**Finding the biaxial strain in the (100) plane that gives WSnTe2S2 (Imm2) its desired volume per atom**

At which biaxial strain in the (100) plane does the volume per atom of WSnTe2S2 (Imm2) reach 27.352 Å³, within 0.050 Å³? Calculations with PBEsol in VASP are used to answer this question. Within this study, a crystal can be computed at -1, -0.5, 0, +0.5 and +1 % only.

An initial run is made at 0 %, and it gives 27.598 Å³.

It is well established that stretching a crystal usually gives it more volume. As the current result was too high, the setting −0.5 % was the sensible next choice, and it returned 27.370 Å³.

The result falls within the tolerance, which concludes the search.